**Search over pressure for the density of YIn3 (Cu3Au type)**

At which pressure does the density of YIn3 (Cu3Au type) reach 7.38 g/cm³, within 0.04 g/cm³? Calculations with PBE in VASP answer this. The data set covers 0, 2, 4, 6 and 8 GPa and no other settings.

The first run, at 0 GPa, gives 7.15 g/cm³. The last value was too low. It is known that pressure raises the density. The next run therefore uses 2 GPa, and the result is 7.40 g/cm³. This matches the target of 7.38 g/cm³ within the tolerance. The search stops after two runs.